**Selecting from crystals of space group Cm that contain nitrogen a crystal with a wanted band gap**

Among 8 crystals of space group Cm that contain nitrogen, we seek a band gap of 1.99 eV, within 0.08 eV. Each trial is one TPSS calculation in VASP. The structures had been relaxed beforehand with a different method, PBE.

Each candidate's mean atomic mass is available from the start:

```
candidate    mean atomic mass (u)
AlGa5N6                     38.30
Y2Al3GaN6                   34.38
Al3GaIn2N6                  38.70
Al4GaInN6                   31.38
AlGaIn2N4                   47.80
Ta3WC2N2                    97.34
Zr4HfTaNbN7                 65.38
Zr3HfC2N2                   63.02
```

Use the trend found earlier for crystals of space group Cm that contain nitrogen: a higher mean atomic mass mostly means a smaller band gap.

The search begins with Al3GaIn2N6, giving 1.42 eV. Too low, so the next pick has a lower mean atomic mass: Al4GaInN6, 31.38 u, giving 2.22 eV. The last two results, on a straight line, meet the target at a mean atomic mass of about 33.48 u. Nearest among those left: Y2Al3GaN6, 34.38 u, giving 1.97 eV. This is the crystal sought, found after three runs.